Which biaxial strain in the (0001) plane gives Cd2SeS (P3m1) a density of 5.246 g/cm³, to within 0.010 g/cm³? Calculations with PBE+D3(BJ) in Quantum ESPRESSO are used to find out. Consider only -3.6, -2.4, -1.2 and 0 %, since runs at any other setting are not possible here.

The first run, at 0 %, gives 5.215 g/cm³. The current result is too low. It is known that stretching a crystal usually lowers its density. The search therefore moves to -1.2 %, which gives 5.281 g/cm³. The settings -1.2 % and 0 % are neighbours, and the target 5.246 g/cm³ lies between their results, but neither result is within the tolerance. The closer of the two is 0 %, with 5.215 g/cm³. Linear interpolation between the two results reaches the target at about -0.6 %.